We determine, through calculations with PBEsol in VASP, the share of Sb replaced by P at which the longitudinal speed of sound of GaSb (zinc blende) equals 6.05 km/s within 0.10 km/s. Only the settings 0, 25, 50, 75 and 100 % were available for the calculations, and any answer must be drawn from them.

We begin at 75 %, which yields 5.36 km/s. Since the value is too low and one point gives no direction, we try 25 % next, which yields 4.39 km/s. The previous step moved away from the target, so we turn to 100 %, on the opposite side, which yields 6.11 km/s. That is close enough to the target of 6.05 km/s, and the search is complete after three runs. Between the calculated points, a value of exactly 6.05 km/s would correspond to about 98.0 %.